Searching for a wanted minimum direct gap across crystals that contain lead

Here we search among 8 crystals that contain lead for a minimum direct gap of 2.7 eV. A result within 0.1 eV counts as a match. We calculate the candidates one after another with LDA in GPAW. Before these calculations, the crystal structures had been relaxed with r2SCAN+D3(BJ).

The following table gives the mean atomic mass of each candidate. These values are known before the search begins.

```json
[
  {"candidate": "SnPbI6", "structure": "R3", "mean atomic mass (u)": 136},
  {"candidate": "CaPbF4", "structure": "P4/nmm", "mean atomic mass (u)": 54},
  {"candidate": "SrPbBr4", "structure": "P4/nmm", "mean atomic mass (u)": 102},
  {"candidate": "BaPbF4", "structure": "P4/nmm", "mean atomic mass (u)": 70},
  {"candidate": "SrPbF4", "structure": "P4/nmm", "mean atomic mass (u)": 62},
  {"candidate": "PbF4", "structure": "I4/mmm", "mean atomic mass (u)": 57},
  {"candidate": "PbI2", "structure": "P3m1", "mean atomic mass (u)": 154},
  {"candidate": "PbO", "structure": "Pbcm", "mean atomic mass (u)": 112}
]
```

Earlier results for crystals that contain lead show that those with a higher mean atomic mass mostly have a smaller minimum direct gap. We can use this to guide our choice among the candidates. First we take CaPbF4, for which the minimum direct gap is 4.1 eV. To bring the value down, a crystal with a higher mean atomic mass is needed. SrPbBr4, with a mean atomic mass of 102 u, gives 2.7 eV. This matches the target of 2.7 eV, so this crystal is the one we were looking for. The search took two runs.